Here the pressure is varied until the calculated volume per atom of SiGeO4 (P-3m1) lies within 0.05 Å³ of 18.36 Å³. All runs use MACE-MPA-0+D3(BJ) in MACE 0.3.16. No runs can be made between the listed settings, which are 0, 2, 4 and 6 GPa.

The search begins at 2 GPa, where the calculation gives 18.76 Å³. The latest result is too high. The next setting is taken from the side indicated by the fact that pressure lowers the volume per atom, so the search proceeds to 6 GPa, where the value is 18.25 Å³.

The runs at 2 GPa and 6 GPa fall on either side of the target, so 4 GPa is tried between them, giving 18.50 Å³. The settings 4 GPa and 6 GPa are neighbours among those available, and the target of 18.36 Å³ lies between their results, yet neither result falls within the tolerance. The closest is 6 GPa, with 18.25 Å³. A straight line between the two results reaches the target at about 5.1 GPa.